Which of 8 crystals that contain phosphorus reaches a transverse speed of sound of 2.47 km/s, within 0.05 km/s? Candidates are calculated one after another with PET-OMat-S in UPET. Known mean atomic mass for all candidates is listed below.

```
candidate   structure  mean atomic mass (u)
Al5GaAs5P        Pmm2                    51
GaIn4As3P2       Imm2                    82
K4MgAsP           R3m                    41
GaIn3P4         P-43m                    67
B3P2N            Imm2                    18
CsBiP2Se6        P2_1                    88
AlGaInP3         Pmm2                    51
AlIn2P2N         P3m1                    55
```

Among crystals that contain phosphorus, a higher mean atomic mass has mostly gone with a lower transverse speed of sound in earlier results. The search uses this to choose candidates. CsBiP2Se6 is calculated first and gives 0.93 km/s. The value is too low. GaIn3P4, whose mean atomic mass is lower at 67 u, gives 2.74 km/s. The value is too high. GaIn4As3P2, whose mean atomic mass is higher at 82 u, gives 2.45 km/s. The target is met within the tolerance, and this crystal ends the search.